### Finding a crystal with a given density among crystals that contain nitrogen

The target is a density of 15.503 g/cm³, with a tolerance of 0.300 g/cm³, and the candidates are 8 crystals that contain nitrogen. Their density is calculated one by one with PET-OMAD-S in UPET.

Each candidate's mean atomic mass is known from the outset and is listed below.

```json
[
  {"candidate": "AlB2N3", "structure": "I-4m2", "mean atomic mass (u)": 15.10},
  {"candidate": "HfRuN2", "structure": "P-6m2", "mean atomic mass (u)": 76.89},
  {"candidate": "Nb3V2N5", "structure": "Amm2", "mean atomic mass (u)": 45.06},
  {"candidate": "Zr3HfN4", "structure": "P-3m1", "mean atomic mass (u)": 63.52},
  {"candidate": "MgCN2", "structure": "I-42d", "mean atomic mass (u)": 16.08},
  {"candidate": "Ga3SbN2", "structure": "I-4m2", "mean atomic mass (u)": 59.82},
  {"candidate": "Li2SnN2", "structure": "P-3m1", "mean atomic mass (u)": 32.12},
  {"candidate": "TaN", "structure": "rock salt", "mean atomic mass (u)": 97.48}
]
```

Earlier results suggest a useful rule for crystals that contain nitrogen: where the mean atomic mass is higher, the density is mostly higher as well. The search followed this rule in choosing candidates. The first candidate is Ga3SbN2, and its density comes out as 6.147 g/cm³. Since the result lies below the target, the next candidate should have a higher mean atomic mass. This is HfRuN2, with 76.89 u, and its calculation gives 12.073 g/cm³. The value falls short of the target, and the search therefore moves to a higher mean atomic mass. For TaN, with a mean atomic mass of 97.48 u, the result is 15.470 g/cm³. With this result the search is complete: this crystal is the one that was looked for, and it took three runs to find it.